Let's find, for NbN (NiAs type), the strain along [0001] under uniaxial stress at which the mean nearest-neighbour distance is 2.202 Å, allowing 0.001 Å either way. The calculations are done with PBEsol in VASP 6.6.1. Our options for the calculation are 0, +0.8, +1.6 and +2.4 %. Any answer has to be one of these.

We start at 0 % and get 2.193 Å. With the value too low, and given that stretching a crystal usually moves its atoms apart, the next setting to try is +1.6 %. It gives 2.202 Å. So we are within the tolerance of the target and can stop here.